**Adjusting the biaxial strain in the (110) plane to set the band gap of Ca2OsH6 (Fm-3m)**

Using PBE in FLEUR MaX-R8.1, we look for the biaxial strain in the (110) plane at which the band gap of Ca2OsH6 (Fm-3m) equals 2.66 eV to within 0.01 eV. The crystal structures had been relaxed with PBEsol before these calculations. For this question the available settings are -1, 0, +1 and +2 %. Intermediate values cannot be run.

Our starting point is 0 %, which gives 2.74 eV.

Too high so far. We need a second point to see the trend, and a run at -1 % gives 2.75 eV.

The direction was wrong. Going to the other side, to +2 %, gives 2.66 eV.

With this result inside the tolerance, the search is complete. It took three runs in total.